This search targets a minimum direct gap of 5.983 eV, within 0.100 eV, among 11 crystals that contain calcium. Each candidate is calculated separately with PBE0@PBE in GPAW 26.7.0. All structures had been relaxed with PBEsol prior to these calculations.

The following table gives the known mean atomic mass of every candidate.

| candidate | structure | mean atomic mass (u) |
|---|---|---|
| Ca3SbAs | Pm-3m | 63.38 |
| CaCd2P2 | P-3m1 | 65.37 |
| CaZr3Pb2O9 | Amm2 | 58.14 |
| SrCaO4 | I422 | 31.95 |
| K2Ca2BrCl5 | Cmmm | 41.55 |
| CaZnCd2O4 | Amm2 | 49.28 |
| CaPbTe2 | R-3m | 125.62 |
| Sr2CaWO6 | Fm-3m | 49.52 |
| BaCaZr2O6 | P4/mmm | 45.59 |
| Ca4Sb2O | I4/mmm | 59.98 |
| Na3CaYSe4 | P-43m | 57.09 |

Guided by earlier results for crystals that contain calcium, in which the minimum direct gap is mostly smaller where the mean atomic mass is higher, the search proceeds accordingly.

For Ca4Sb2O, the first candidate, the minimum direct gap comes out as 2.683 eV.

Since the value lies below the target, we choose SrCaO4, a crystal with a lower mean atomic mass (31.95 u). It returns 5.996 eV.

With the target of 5.983 eV met, this crystal is the one sought, found after two runs.